Among 10 yttrium-doped crystals, we want one whose change in volume per atom is 1.747 %, within 0.100 %. The change in volume per atom comes from PET-OMat-S calculations in UPET, one crystal at a time. Here is the distance to the site's neighbours for each candidate, taken from earlier calculations.

| candidate | crystal structure | defect | mean distance to neighbours (Å) |
|---|---|---|---|
| TiO2 | I4_1/amd | Y-doped, cell of 54 atoms | 2.175 |
| Hf2Ti5NbSi8 | Pmm2 | Y-doped, cell of 32 atoms | 3.024 |
| La2Au5Pd5 | P-3m1 | Y-doped, cell of 36 atoms | 3.469 |
| Ca2WMoO8 | I-4 | Y-doped, cell of 24 atoms | 2.392 |
| Zr2HfTiO8 | C222 | Y-doped, cell of 36 atoms | 2.219 |
| Zr3HfO8 | P-42m | Y-doped, cell of 24 atoms | 2.273 |
| Zr3GeO8 | I-42m | Y-doped, cell of 24 atoms | 2.338 |
| Al3InN4 | Pm-3m | Y-doped, cell of 32 atoms | 2.188 |
| LaAuPb | P6_3mc | Y-doped, cell of 24 atoms | 3.519 |
| GdCo5 | P6/mmm | Y-doped, cell of 36 atoms | 3.049 |

For yttrium-doped crystals, earlier results show that a larger distance to the site's neighbours mostly goes with a smaller change in volume per atom. We use this to pick the next candidate.

1. For Y-doped La2Au5Pd5, the first candidate, the change in volume per atom is -0.808 %.
2. The result is too low, so we go to a smaller distance to the site's neighbours. The next candidate is Y-doped Hf2Ti5NbSi8 (distance to the site's neighbours 3.024 Å). We get 1.721 %.

This matches the target of 1.747 %. The search ends here.